This section identifies which of 11 crystals of space group P2/m has a formation energy of −2.9517 eV/atom, within 0.0500 eV/atom. The formation energy is calculated for one candidate at a time with PBEsol in GPAW 26.7.0.

The mean atomic mass of each candidate is already known and is listed below.

| candidate | mean atomic mass (u) |
|---|---|
| FeCo2Pt | 92 |
| NaLaMg4As4 | 56 |
| WMo7 | 107 |
| HfTi2VO8 | 38 |
| YScAlInN4 | 41 |
| WGe4PbO8 | 58 |
| BaCaMg4Sb4 | 76 |
| CuAgAu2Sn4 | 130 |
| PdPtSe4 | 103 |
| SrHfZn2Cd2Sb4 | 111 |
| MnReS4 | 62 |

In earlier work on crystals of space group P2/m, crystals with a higher mean atomic mass were mostly found to have a higher formation energy. The search uses this tendency to select candidates. For the first candidate, SrHfZn2Cd2Sb4, the calculation gives −0.2111 eV/atom. A result above the target calls for a crystal with a lower mean atomic mass. The next candidate, YScAlInN4 (41 u), gives −1.1686 eV/atom. As the result exceeds the target, the next candidate has a lower mean atomic mass. This is HfTi2VO8, at 38 u, which gives −2.9582 eV/atom. This crystal thus meets the target of −2.9517 eV/atom within the tolerance and ends the search after three runs.